**Matching a wanted electron affinity within films that contain sulfur**

The task is to find, among 9 films that contain sulfur, a crystal whose electron affinity is 3.76 eV within 0.03 eV. Calculations with PBEsol+D3(BJ) in SIESTA 5.4.2 treat one candidate after another. The geometries come from an earlier relaxation with PBE.

The candidates and their band gaps, as found in earlier calculations, are these:

```
candidate          crystal structure    film  band gap (eV)
BaAg2SnS4(001)                  I222   8.3 Å           1.38
ZnS(11-20)                       R3m   9.6 Å           2.71
Mg2SeS(11-20)                    R3m   4.1 Å           2.97
MgZn3Se2S2(11-20)               P3m1  10.0 Å           2.35
Zn5TeSeS3(100)                  Imm2   8.0 Å           1.65
LaSO(110)                       Cmce  10.9 Å           1.78
Zn3HgS4(010)                      Cm   7.9 Å           2.19
Zn3Se2S(11-20)                  P3m1   8.0 Å           2.24
In2SeS2(100)                      C2   9.9 Å           0.93
```

Previous work on films that contain sulfur shows that their band gaps and electron affinities mostly move in opposite directions, which guides the selection. Starting with ZnS(11-20), we obtain an electron affinity of 3.32 eV. The last value is too low. A smaller band gap points to MgZn3Se2S2(11-20), at 2.35 eV, which gives 3.60 eV. Based on a straight line through the last two values, the target lies at a band gap of approximately 2.14 eV. The closest candidate not yet calculated is Zn3HgS4(010), at 2.19 eV, and its result is 3.75 eV. This result lies within the tolerance, which identifies the crystal being searched for.